# The density of W (bcc) as a function of pressure

We seek the pressure for which the calculated density of W (bcc) equals 20.08 g/cm³ within 0.10 g/cm³. All runs use r2SCAN in the unnamed plane-wave code. Only the settings -2, -1, 0, 3, 7, 9, 15, 30, 50, 75 and 100 GPa can be computed.

At 0 GPa, the starting point, the result is 19.18 g/cm³.

The current value is too low, and pressure raises the density. Accordingly, 9 GPa is chosen next. It gives 19.70 g/cm³.

A straight line through the last two points puts the target near 15.6 GPa. We run at 15 GPa, the nearest available setting, and obtain 20.03 g/cm³.

This is within the tolerance, so the search ends.